## BAs (zinc blende): setting Young's modulus by share of As replaced by N

BAs (zinc blende): the share of As replaced by N that gives a Young's modulus of 337.58 GPa within 8.00 GPa is sought. Each run uses PET-OMAD-S+D3(BJ) in UPET 0.3.1. Runs are possible only at 0, 25, 50, 75 and 100 %.

First run at 25 % gives 321.46 GPa. Below target. One run does not show which way to go, so 0 % is tried next: 263.18 GPa.

Wrong direction. Switching to 50 % gives 340.35 GPa. The target is met within tolerance after three runs. No further runs. For exactly 337.58 GPa, interpolation gives about 46.3 %.